Our question concerns Cs3AgO (P6_3/mmc): what biaxial strain in the (10-10) plane brings its mean nearest-neighbour distance to 2.980 Å, give or take 0.002 Å? To find out, we run PBEsol calculations in GPAW. For this task, the runs have been set up at -3, -2, -1 and 0 % and at no other settings.

The first calculation, at 0 %, yields 3.025 Å. Our current result is too high, and we know that stretching a crystal usually moves its atoms apart. This tells us which side of the range to search, and the next run, with −1 %, gives 3.010 Å. If we draw a straight line through the two most recent results, it meets the target near −3.0 %. We therefore run at −3 %, the closest setting we can use, and get 2.981 Å. Since the value now falls within the tolerance, no further runs are needed, and the search finishes after three runs.